### Finding a crystal with a set volume per atom among crystals of space group I4/mmm that contain chlorine

Among 12 crystals of space group I4/mmm that contain chlorine, I am looking for one with a volume per atom of 29.505 Å³, within 0.800 Å³. I calculate the volume per atom one candidate at a time with r2SCAN in VASP. The mean atomic mass of each candidate is already known and is listed below.

| candidate | mean atomic mass (u) |
|---|---|
| Rb2SnBr4Cl2 | 76 |
| Mg2CuCl2O2 | 31 |
| Ca2CuCl2O2 | 35 |
| Sr2CuCl2O2 | 49 |
| Ca4CCl4 | 35 |
| Cs2Pb2BrCl5 | 94 |
| Na3BrCl2 | 37 |
| Cs2AgAuCl6 | 78 |
| Cs2Sn2BrCl5 | 76 |
| Ba2CuCl2O2 | 63 |
| Cs2InAgCl4F2 | 67 |
| Na5Cl4F | 28 |

Earlier results for crystals of space group I4/mmm that contain chlorine show that those with a higher mean atomic mass mostly have a larger volume per atom, and I used this to guide my choice. The first calculation, for Na3BrCl2, gives 23.256 Å³. Since the result is too low, I moved to Sr2CuCl2O2, whose mean atomic mass is higher at 49 u. The result is 17.707 Å³. For Sr2CuCl2O2 the value moved the wrong way, contrary to what the rule of thumb suggests. So the mean atomic mass does not decide everything, and I carry on. Since the result is too low, I moved to Cs2AgAuCl6, whose mean atomic mass is higher at 78 u. The result is 29.591 Å³. This is the crystal I was looking for, so the search ends after three runs.